Finding the biaxial strain in the (100) plane that gives HfNbC2 (P4/mmm) a chosen mean nearest-neighbour distance

This section looks for the biaxial strain in the (100) plane at which HfNbC2 (P4/mmm) has a mean nearest-neighbour distance of 2.2949 Å. A deviation of 0.0020 Å is allowed. The calculations use PBE in SIESTA. We were limited to runs at -1.6, -0.8, 0, +0.8 and +1.6 %.

At 0 %, the first run gives 2.2797 Å. So far the result is too low. Since stretching a crystal usually moves its atoms apart, the next setting should be +0.8 %. The run with +0.8 % gives 2.2901 Å.

The last change helped, but the target is still not met. The next setting, +1.6 %, goes further in the same direction. It gives 2.2948 Å. This is within the tolerance. The search is complete.